At which biaxial strain in the (100) plane does the strain normal to the plane of NbRu3O8 (Cmmm) come to 0.52 %, to within 0.10 %? Calculations with PBE in VASP are used to answer this. Calculations are available only at the following settings: -2, -1, +1 and +2 %.

The first run, at -2 %, gives 0.91 %. So far the result is too high. It is known that a crystal that is stretched in a plane usually gets thinner across it. The search therefore moves to -1 %, which yields 0.47 %. The result is within the tolerance, so no further run is needed. In total, two runs were made.